Locating a prescribed density among crystals of space group I4/m

Task: among 13 crystals of space group I4/m, find one with a density of 14.60 g/cm³ (tolerance 0.20 g/cm³). Method: PBE, in VASP, one candidate per run.

Known in advance, the mean atomic mass of every candidate:

| candidate | mean atomic mass (u) |
|---|---|
| HfTiPb2O6 | 73.68 |
| Nb4CN4 | 48.85 |
| Li6NCl3 | 16.20 |
| Ca2NiWO6 | 41.87 |
| Zr4HfO10 | 46.89 |
| Sr2NbRuO6 | 46.52 |
| Ta4WC5 | 96.77 |
| PbZrO3 | 69.28 |
| Zr4HfN5 | 61.34 |
| Li4SnO4 | 23.39 |
| Ca2LaTaO6 | 49.60 |
| Ca2ZrTiO6 | 31.52 |
| Ca2TaBiO6 | 56.61 |

The choice is guided by earlier results for crystals of space group I4/m, in which those with a higher mean atomic mass mostly also have a higher density. Run 1, Ca2TaBiO6: 6.50 g/cm³. The result falls short of the target. Next: HfTiPb2O6, whose mean atomic mass is higher (73.68 u). Result: 9.20 g/cm³. Since the last result is too low, the next candidate has a higher mean atomic mass: Ta4WC5, at 96.77 u, giving 14.50 g/cm³. The result matches the target 14.60 g/cm³, so this is the crystal looked for. The search stops after three runs.